**Finding the thickness of a film with (11-20) faces that gives Bi4Te2Se (R-3m) the wanted surface energy**

For Bi4Te2Se (R-3m), the aim was to find the thickness of a film with (11-20) faces at which the surface energy reaches 0.365 J/m², to within 0.008 J/m². The calculations were made with PBEsol in VASP. Please keep in mind that the runs are restricted to 4.4, 6.6, 8.8 and 11 Å.

At 8.8 Å, the first calculation gave 0.501 J/m².
Since the value was too high and the direction was not yet known, I made a second run at 4.4 Å, obtaining 0.370 J/m².
As this is within the tolerance, no further runs were needed. The search took two runs in total.